The aim of this series of runs is to find the strain along [0001] under uniaxial stress at which the uniaxial stress of CoSn (P6/mmm) reaches 3.9 GPa, within 0.8 GPa. Each run is a PBEsol calculation in the unnamed code. Because runs are possible only at -3, -1.5, +1.5 and +3 %, any setting outside this list lies beyond what the data set can address.

Starting at −3 %, the value obtained is −8.5 GPa.

The result up to here was too low. Given that more stretching needs more tensile stress, the appropriate next setting was +1.5 %, and it gave 3.7 GPa.

With this the search was complete, since the result is within the tolerance.